**A screen of crystals that contain magnesium by effective hole mass**

The question addressed here is which of 13 crystals that contain magnesium reaches an effective hole mass of 1.744 mₑ, allowing a deviation of 0.080 mₑ. Candidates were calculated singly with PBE in VASP. Values of the band gap from earlier calculations are available for all candidates and are shown in the table.

\begin{tabular}{lrr}
\hline
candidate & structure & band gap (eV) \\
\hline
Mg2ZnCdO4 & R3m & 1.36 \\
MgZnCd2Te3Se & Pm & 0.90 \\
Mg14SiGeN12 & I222 & 1.50 \\
Mg6CdTe5Se2 & R3m & 1.31 \\
Mg3Cd3TeSe2S3 & P31m & 1.37 \\
MgHfZnSiO6 & R3 & 3.91 \\
Mg3ZnSi4N8 & P1 & 3.60 \\
MgZnSe2 & R3m & 1.54 \\
MgNb2O6 & Cmmm & 2.29 \\
Mg2HfGeO6 & Cc & 3.11 \\
Mg3SnPb2Se6 & C2/m & 0.66 \\
Y2Mg3Sb4 & P-43m & 1.07 \\
Mg3Zn4CdSe8 & P3m1 & 1.35 \\
\hline
\end{tabular}

Earlier results for crystals that contain magnesium show that those with a larger band gap mostly have a larger effective hole mass. This tendency guides the choice of the next candidate. For Mg3SnPb2Se6, the first candidate, the calculated effective hole mass is 0.245 mₑ. The next candidate is MgZnSe2, selected for its larger band gap of 1.54 eV, since the previous value was too low. Its result is 0.321 mₑ. To raise the result, a candidate with a larger band gap is needed. MgNb2O6, at 2.29 eV, gives 2.286 mₑ. With three runs completed, the search is closed without a result. The wanted crystal is expected to have a band gap somewhere between 1.54 eV and 2.29 eV, according to the results and the rule followed throughout, and no untried candidate meets this condition. The closest value was 2.286 mₑ, found for MgNb2O6.